# Screening crystals that contain boron by minimum direct gap

The question is which of 11 crystals that contain boron has a minimum direct gap of 3.55 eV, within 0.07 eV. The minimum direct gap is calculated for one candidate at a time with optB88-vdW in SIESTA. Before these calculations, all structures were relaxed with rev-vdW-DF2.

The candidates and their known mean atomic masses are:

\begin{tabular}{lrr}
\hline
candidate & structure & mean atomic mass (u) \\
\hline
AlGa2BN4 & P3m1 & 29.16 \\
AlBN2 & Amm2 & 16.45 \\
BN & P6\_3/mmc & 12.41 \\
Al3B5N8 & C2 & 15.44 \\
InB7N8 & Cmm2 & 18.91 \\
Ga2InBN4 & P3m1 & 40.14 \\
BN & Fmm2 & 12.41 \\
AlB2N3 & P6\_3/mmc & 15.10 \\
YGa2BN4 & P3m1 & 36.90 \\
ScGa2BN4 & P3m1 & 31.41 \\
Al2GaBN4 & Pmm2 & 23.82 \\
\hline
\end{tabular}

For crystals that contain boron, those whose mean atomic mass is higher have mostly had a minimum direct gap that is smaller, according to earlier results. That guides which candidate comes next.

I start with YGa2BN4, which gives 1.71 eV. Since the value is too low, a lower mean atomic mass is needed. AlBN2 has 16.45 u and gives 3.42 eV. The last two results, on a straight line, call for a mean atomic mass near 14.90 u. AlB2N3 comes closest with 15.10 u and gives 2.32 eV. Against the tendency, AlB2N3 moved the value away from the target. Mean atomic mass is clearly not all that counts. I continue. Since the value is too low, a lower mean atomic mass is needed. BN (P6_3/mmc) has 12.41 u and gives 3.52 eV. That matches the target of 3.55 eV, and the search stops after four runs.